The question for this part of the work was which of 9 crystals of space group Pm that contain arsenic reaches a lattice parameter b of 4.24 Å, within 0.04 Å. We answered it with LDA calculations in VASP, one candidate after another. We started from the known mean atomic mass of all candidates, given in the table below.

| candidate | mean atomic mass (u) |
|---|---|
| Ga2In2SbAs3 | 89 |
| GaIn5As2P4 | 76 |
| Al2In2SbAs3 | 79 |
| B2AsN | 28 |
| AlGaSbAs | 73 |
| GaIn5As6 | 91 |
| B2AsP | 32 |
| In4SbAs2P | 95 |
| GaIn5As3P3 | 80 |

The selection was guided by the trend seen earlier for crystals of space group Pm that contain arsenic, in which a higher mean atomic mass mostly comes with a larger lattice parameter b.

1. Our starting point was B2AsP, for which the calculation gave 3.27 Å.
2. The result was too low. We therefore chose a candidate with a higher mean atomic mass, GaIn5As3P3 with 80 u, and obtained 4.15 Å.
3. A linear estimate from the latest two points places the target at a mean atomic mass of about 85 u, and Ga2In2SbAs3, whose mean atomic mass of 89 u is closest among those left, gave 4.17 Å.
4. Since the value lay below the target, the next candidate was GaIn5As6, which has a higher mean atomic mass of 91 u, and its calculation returned 4.22 Å.

This is the crystal that was sought, so the search ended here after four runs.